We look for a crystal with a work function of 5.07 eV, within 0.10 eV, among 10 films with (110) faces. Candidates are calculated one at a time with optB88-vdW, using SIESTA 5.4.2.

For each candidate, the mean nearest-neighbour distance has been calculated before. These values are collected in the table below.

| candidate | crystal structure | film | mean nearest-neighbour distance (Å) |
|---|---|---|---|
| Ni3Sn4(110) | C2/m | 7.6 Å | 2.5694 |
| IrTe2(110) | C2/m | 9.3 Å | 2.6178 |
| TiMoSi2(110) | P2_1/m | 9.2 Å | 2.4820 |
| CdAg2(110) | Immm | 9.8 Å | 2.9512 |
| YSb(110) | rock salt | 8.7 Å | 3.0290 |
| NiPtRu2(110) | Pmmm | 8.7 Å | 2.5465 |
| Ge5Sn5F4(110) | – | 11 Å, H-capped, F at the surface | 2.2349 |
| RhO2(110) | rutile | 6.3 Å | 1.9625 |
| CoNiCu(110) | Imm2 | 10.1 Å | 2.4451 |
| ZnCu(110) | CsCl type | 12.3 Å | 2.5460 |

For films with (110) faces, earlier results indicate that the work function is mostly smaller where the mean nearest-neighbour distance is larger. The choice of candidates follows this trend.

Starting with NiPtRu2(110), the calculated work function is 5.34 eV. The result is above the target. We therefore move to a crystal with a larger mean nearest-neighbour distance, namely IrTe2(110) (2.6178 Å), which gives 5.10 eV. The result lies within the tolerance, which makes this the crystal the search set out to find.